For Bi3SbTe6 (R3m), the question is which biaxial strain in the (0001) plane gives a minimum direct gap of 0.68 eV within 0.01 eV. Each run is an r2SCAN calculation in VASP 6.6.1. The crystal structures were relaxed beforehand with r2SCAN+D3(BJ). The entries for this crystal cover -1.5, -1, -0.5 and 0 % and no other settings.

First run: 0 %, giving 0.56 eV. A value below the target at the end of the range leaves only one direction open. The run with -1 % comes next and gives 0.64 eV.

By linear estimate from the last two runs, the target lies near -1.50 %. The run at -1.5 %, the closest setting available, gives 0.68 eV. The result meets the target of 0.68 eV within the tolerance. The search is complete.